We search for the share of Sc replaced by Al that brings the lattice parameter b of YSc5N6 (C2/m) to 3.16 Å, allowing 0.01 Å, using MACE-MPA-0 in MACE 0.3.16. Calculations can be done at 0, 20, 60, 80 and 100 % only, which sets the resolution of the answer.

We start at 20 % and obtain 3.19 Å. This is too high, and one run does not show which way to go. A second run at 60 % gives 3.16 Å. The result is close enough to 3.16 Å, and no further runs are needed.